## A target shear modulus among crystals that contain thorium

The aim is to find which of 16 crystals that contain thorium has a shear modulus of 21 GPa, within 2 GPa. The shear modulus is calculated for one candidate at a time with SevenNet-0 in SevenNet. Earlier calculations provide the volume per atom of each candidate, as listed below.

```
candidate     structure  volume per atom (Å³)
ThOs2Ge2         I4/mmm                 18.66
ThHf2O6           P-31m                 14.24
ThNaCuS3           Cmcm                 22.94
ThSbTe           P4/nmm                 30.17
ThSbSe           P4/nmm                 26.95
ThYNi4B4C2         Cmmm                 11.27
ThNi2       cubic Laves                 16.29
ThRb2F6           P-62m                 18.10
Th2Al            I4/mcm                 28.21
ThCu2H2          P6/mmm                 12.38
ThVB4              Cmmm                 10.94
ThSn3        Cu3Au type                 26.96
ThIr2       cubic Laves                 19.13
Th8Cd3Cu           P422                 29.12
Th4SeS3O4          I4mm                 18.36
ThSn2O6           P-31m                 14.29
```

Earlier results for crystals that contain thorium show that those with a larger volume per atom mostly have a lower shear modulus. This was used to guide the choice of the next candidate. The first candidate is Th2Al, and its shear modulus comes out as 16 GPa. Too low, so a crystal with a smaller volume per atom is tried: ThSbSe, at 26.95 Å³, which gives 22 GPa. The result matches the target of 21 GPa within the tolerance, so this crystal is the one sought.